Which crystal to pick among crystals that contain aluminium for a target Debye temperature

We looked for a crystal among 8 crystals that contain aluminium whose Debye temperature is 530.26 K, within 10.00 K, calculating one candidate at a time using revPBE in the unnamed plane-wave code.

Previous calculations already provide the volume per atom for all candidates. They are collected in the table.

| candidate | structure | volume per atom (Å³) |
|---|---|---|
| Li3Al2GaO6 | C2/m | 8.79 |
| TaAlPb2O6 | Fm-3m | 12.62 |
| AlRuO3 | cubic perovskite | 10.39 |
| AlBiO3 | cubic perovskite | 11.11 |
| ScAlO3 | cubic perovskite | 9.86 |
| Li3AlGa2O6 | C2/m | 9.10 |
| AlSbO3 | cubic perovskite | 10.80 |
| BaTaAlPbO6 | F-43m | 12.90 |

Among crystals that contain aluminium, a larger volume per atom has mostly gone with a lower Debye temperature in earlier results, and the search uses this.

The search begins with Li3AlGa2O6, which gives 654.77 K. Above the target, so the search turns to a larger volume per atom. For AlRuO3, with a volume per atom of 10.39 Å³, the result is 589.35 K. Drawing a straight line through the two most recent results gives a volume per atom of roughly 11.56 Å³. Among those left, AlBiO3 (11.11 Å³) is nearest, and its result is 531.89 K. That matches the target of 530.26 K, and the search ends with this crystal.